# The thickness of a film with (110) faces at which CsI (CsCl type) attains a prescribed electron affinity

The target is an electron affinity of 0.857 eV for CsI (CsCl type), with a tolerance of 0.005 eV. The thickness of a film with (110) faces is varied between runs, each calculated with PBE0@PBE in GPAW. The crystal structures had previously been relaxed with PBEsol. At settings other than 9.6, 12.7, 15.9 and 19.1 Å, no runs could be done.

The first run, at 19.1 Å, gives 0.835 eV.

At the outermost setting the first result falls short of the target. The remaining candidates all lie on one side of it, so 12.7 Å follows, with the result 0.875 eV.

The target lies between the results at 12.7 Å and 19.1 Å. The next run is therefore at 15.9 Å, between the two, and gives 0.857 eV.

This lies within the tolerance, and the search ends after three runs.